Setting the biaxial strain in the (100) plane to reach a chosen density in Zr4Hf2C3N3 (C2/m)

This section looks at the density of Zr4Hf2C3N3 (C2/m). We look for the biaxial strain in the (100) plane where it equals 9.13 g/cm³, within 0.03 g/cm³. All runs use PET-OMAD-S in UPET. The runs are limited to -2.4, -1.2, 0, +1.2 and +2.4 %.

We begin with a run at −2.4 %. It gives 9.46 g/cm³.

The value so far is too high. We know that stretching a crystal usually lowers its density. So the next run used −1.2 %. It gave 9.30 g/cm³.

We draw a straight line through the last two results. It meets the target at about +0.1 %. So we run at 0 %, the closest available setting, and get 9.14 g/cm³.

This is within the tolerance, and the search is finished.